I want to find, among 11 crystals of space group R3m that contain selenium, one with a band gap of 0.28 eV within 0.06 eV. Each candidate is calculated separately with PBE in VASP 6.6.1.

I start from the formation energies found in earlier calculations, listed here for each candidate.

| candidate | formation energy (eV/atom) |
|---|---|
| NaSbSeS | -0.64 |
| Mg2Zn2Te3Se | -0.75 |
| Mg4Te2SeS | -1.06 |
| GdTlTeSe | -1.23 |
| Mg4TeSe3 | -1.14 |
| Co3Si2SeS | -0.19 |
| Mg4CdSe5 | -1.13 |
| SnPbTeSe | -0.42 |
| MgZn6Se7 | -0.78 |
| In4CdAs4Se | -0.31 |
| MgZn3SeS3 | -0.92 |

Earlier results for crystals of space group R3m that contain selenium show that those with a higher formation energy mostly have a smaller band gap. I use this to choose the next candidate.

First I calculate MgZn3SeS3: 1.58 eV.

Too high. I move to a higher formation energy and choose Co3Si2SeS (-0.19 eV/atom), which gives 0.00 eV.

A straight line through the last two results puts the target at a formation energy of about -0.32 eV/atom. Of the crystals left, In4CdAs4Se comes nearest (-0.31 eV/atom), and it gives 0.00 eV.

The result is below the target. Next I try SnPbTeSe, whose formation energy is lower (-0.42 eV/atom), and obtain 0.25 eV.

This crystal is the answer, and I need no further candidates.